The question was which of 10 crystals of three elements had a formation energy of −2.8387 eV/atom, within 0.1000 eV/atom. We calculated the formation energy one candidate at a time, with SevenNet-0 in SevenNet 0.13.0.

We started from earlier results. The table gives the mean nearest-neighbour distance for each candidate.

| candidate | structure | mean nearest-neighbour distance (Å) |
|---|---|---|
| Ca2Pt3O8 | R-3m | 2.096 |
| GdLuO3 | P3m1 | 2.261 |
| TiNbCo4 | Pmma | 2.488 |
| Hf2MoN3 | P-3m1 | 2.215 |
| AlGa2F9 | P-3m1 | 1.861 |
| Sr3Ru2O7 | I4/mmm | 2.143 |
| TiTl2F6 | P-3m1 | 2.144 |
| Sc6InN7 | C2/m | 2.243 |
| Co3PtSi8 | Cmmm | 2.314 |
| Si2Sn2C | R3m | 2.268 |

The choice followed earlier results for crystals of three elements. In these, the formation energy was mostly higher where the mean nearest-neighbour distance was larger.

A first calculation on TiNbCo4 gave a formation energy of −0.2601 eV/atom. Too high. The next candidate needed a smaller mean nearest-neighbour distance. TiTl2F6 had 2.144 Å and gave −2.7536 eV/atom. This crystal met the target of −2.8387 eV/atom. The search ended.